The question is at which biaxial strain in the (110) plane the mean nearest-neighbour distance of CdSe (zinc blende) reaches 2.610 Å, within 0.003 Å. Calculations with bond-order in LAMMPS answer it. Calculations are available only at -3, -2, -1 and 0 %, so the answer must be chosen from these settings.

The search begins at −2 % with a value of 2.591 Å.

Because stretching a crystal usually moves its atoms apart, a value that is too low calls for a move to −1 %. That setting gives 2.604 Å.

Moving on in the same direction to 0 % gives 2.617 Å, since the previous step had not gone far enough.

The target of 2.610 Å falls between the results for the neighbouring settings −1 % and 0 %, yet both miss it by more than the tolerance. The nearest result is 2.604 Å for −1 %. Linear interpolation places the target at about −0.5 %.